# Selecting from crystals of space group Pmm2 that contain selenium by minimum optical phonon frequency

Which of 10 crystals of space group Pmm2 that contain selenium has a minimum optical phonon frequency of 78 cm⁻¹, within 2 cm⁻¹? The minimum optical phonon frequency is calculated with PET-OMat-S in UPET 0.3.1, one candidate at a time.

Each candidate's bulk modulus is known from earlier calculations and appears in the following table.

| candidate | bulk modulus (GPa) |
|---|---|
| MgHgTeSe | 37.9 |
| ZnHgTeSe | 42.3 |
| Zn3HgSe2S2 | 56.7 |
| Cd3HgSe2S2 | 47.6 |
| MgMnSeS | 50.9 |
| MgCdSeS | 48.8 |
| MgBeCd2Se4 | 49.3 |
| Cd2Hg2Te2SeS | 39.3 |
| CdHgSeS | 46.5 |
| BaTiH2Se2 | 64.7 |

Earlier results for crystals of space group Pmm2 that contain selenium show that those with a higher bulk modulus mostly have a higher minimum optical phonon frequency, and this guides the choice.

Zn3HgSe2S2 comes first. Its minimum optical phonon frequency is 33 cm⁻¹.

That is too low, so a crystal with a higher bulk modulus comes next: BaTiH2Se2, with 64.7 GPa. It gives 79 cm⁻¹.

This crystal is the one that was looked for, so the search ends here.